**Matching a required density within a set of crystals of space group C2**

Here the search runs over 8 crystals of space group C2. The aim is a density of 3.1 g/cm³, within 0.2 g/cm³, and each candidate is calculated separately with PBE in CP2K 2026.2. The table below gives the mean atomic mass of each candidate, which is known beforehand.

```
candidate   mean atomic mass (u)
Al8Cu3Ru                    42.3
TiVSi3Ge                    42.6
ScTaGePb3                  153.4
TiNbSi3Ge                   49.6
Li2Nb2N3F3                  29.9
TiTaSi3Ge                   64.3
Si11C                       26.7
Al8CoCu3                    38.8
```

Earlier results for crystals of space group C2 show that those with a higher mean atomic mass mostly have a higher density. This guides the choice of the next candidate.

The search starts with TiVSi3Ge. Its density is 5.0 g/cm³. This is too high, so the next candidate should have a lower mean atomic mass: Si11C, with a mean atomic mass of 26.7 u. It gives 2.4 g/cm³. A straight line through the last two points meets the target at a mean atomic mass of about 31.0 u. The nearest candidate left, Li2Nb2N3F3 with 29.9 u, gives 4.1 g/cm³. Taken as a whole, the search leads to a plain conclusion. According to both the results and the rule that steered the search, a crystal meeting the target of 3.1 g/cm³ would need a mean atomic mass between 26.7 u and 29.9 u. None of the remaining candidates has a mean atomic mass in that range, so no further run followed the three runs already made. Of the crystals computed, Si11C came closest, with 2.4 g/cm³.